Locating a crystal with a given density among crystals that contain arsenic

Among 13 crystals that contain arsenic, which one has a density of 4.4 g/cm³, to within 0.2 g/cm³? Each candidate is calculated in turn with PBEsol, using GPAW.

The mean atomic mass needs no calculation, as it is known for all candidates. It is shown in the table below.

| candidate | mean atomic mass (u) |
|---|---|
| Be3AsP (Pmm2) | 27 |
| InBSbAs (R3m) | 81 |
| Al3GaB2As6 (P31m) | 52 |
| CoAs (Pnma) | 67 |
| Ga2CdSiAs4 (I-42m) | 72 |
| AlGa3SbAsP2 (R3m) | 62 |
| SnPbAs2 (R3m) | 119 |
| Au2AsCl (R3m) | 126 |
| CsLu2AsC (P4mm) | 114 |
| AlGaIn2As4 (P3m1) | 78 |
| Ga2InAs3 (I-4m2) | 80 |
| GaBSbAs (Pmm2) | 69 |
| Mg2AsCl (P3m1) | 40 |

To guide the choice, we rely on earlier results for crystals that contain arsenic: where the mean atomic mass is higher, the density is mostly higher as well.

1. Our first candidate, Ga2InAs3, gives 5.4 g/cm³.
2. This is too high, so the next candidate should have a lower mean atomic mass: AlGa3SbAsP2, with 62 u. It gives 4.4 g/cm³.

That is within the tolerance, so the search ends here after two runs.